Adjustment of the lattice parameter a of Ge2Sn2TeSe3 (P4/mmm) by pressure

At which pressure does the lattice parameter a of Ge2Sn2TeSe3 (P4/mmm) come to 5.840 Å, to within 0.003 Å? Calculations with PBEsol in VASP 6.6.1 are used to answer this. Calculations are available only at the following settings: 0, 0.5, 1 and 2 GPa.

A first calculation at 0 GPa returns 5.849 Å. So far the result is too high. It is known that pressure usually shortens the lattice parameters. The search therefore moves to 0.5 GPa, which yields 5.833 Å. Between the neighbouring settings 0 GPa and 0.5 GPa the result passes the target of 5.840 Å, but neither setting comes within the tolerance. The setting 0.5 GPa gives the closest value, 5.833 Å. Interpolating linearly, the target would be reached at roughly 0.28 GPa.